# Biaxial strain in the (0001) plane and the density of AlGa4InP6 (R3)

The task is to find the biaxial strain in the (0001) plane at which the density of AlGa4InP6 (R3) reaches 4.080 g/cm³, within 0.010 g/cm³. r2SCAN+D3(BJ) calculations in the unnamed code provide the answer. We can run calculations only at -2, -1, 0, +1 and +2 %.

At 0 %, the first run yields 4.021 g/cm³.

The current result is too low, and stretching a crystal usually lowers its density. The search therefore tries -1 % next and obtains 4.087 g/cm³.

The result lies within the tolerance, which ends the search after two runs.